**Share of Pb replaced by Sn as a control of the lattice parameter a in CdPb3Te3Se (Pmmm)**

For CdPb3Te3Se (Pmmm), we seek the share of Pb replaced by Sn giving a lattice parameter a of 4.387 Å, with a tolerance of 0.001 Å, from PBEsol calculations carried out in SIESTA. Calculations are available only at 0, 16.7, 66.7, 83.3 and 100 %.

At 66.7 %, the first calculation yields 4.389 Å.

This is above the target, and a single run does not show which way to move, so a second run is made at 83.3 %. It gives 4.383 Å. The search ends unsuccessfully: 66.7 % and 83.3 % are neighbours whose results enclose 4.387 Å, yet both miss the tolerance. Interpolating linearly gives about 72 %. Of the two, 66.7 % is closer, at 4.389 Å.